### Which pressure gives Ta2Se5 (Cmmm) the desired change in volume per atom

Target: a change in volume per atom of -3.76 % for Ta2Se5 (Cmmm), within 0.20 %. Setting: pressure. Method: SevenNet-l3i5 in SevenNet. Calculations are available only at 0.5, 1, 1.5 and 2 GPa.

We start at 2 GPa. This gives -6.45 %. The search began at an end of the available settings. That result falls short of the target. The next candidate is 1 GPa, on the only side left. It yields -3.72 %. It matches the target of -3.76 % within the tolerance. No further runs are needed. Interpolated, the setting for exactly -3.76 % is about 1.015 GPa.